The question here is at which share of Mg replaced by Cd the density of Mg5ZnO6 (C2/m) reaches 7.172 g/cm³, within 0.200 g/cm³. We answer it with PBE calculations in VASP. Only a fixed set of settings is available for runs, namely 0, 40, 60, 80 and 100 %.

Our first run is at 100 %, with a result of 7.629 g/cm³. The first run already used the setting at one end of the range, and the result came out too high. That leaves only the settings on one side, so the next run uses 80 %, which gives 7.061 g/cm³. The target of 7.172 g/cm³ is met within the tolerance, and the search ends here. For reference, interpolation between the runs gives about 83.9 % for exactly 7.172 g/cm³.